Volume per atom of TiGeO4 (F-43m) as a function of biaxial strain in the (001) plane

We want the biaxial strain in the (001) plane at which TiGeO4 (F-43m) has a volume per atom of 22.777 Å³, give or take 0.030 Å³. I used PET-OMat-S in UPET 0.3.1 to find it. At the moment the only settings I can compute are -4.5, -3, -1.5 and 0 %.

Starting at 0 %, I got 23.144 Å³. Right now the value is too high. Since stretching a crystal usually gives it more volume, I moved to -3 %. The value there is 22.757 Å³.

That is within the tolerance, so the search stops here. By interpolation between the runs, 22.777 Å³ falls at about -2.84 %.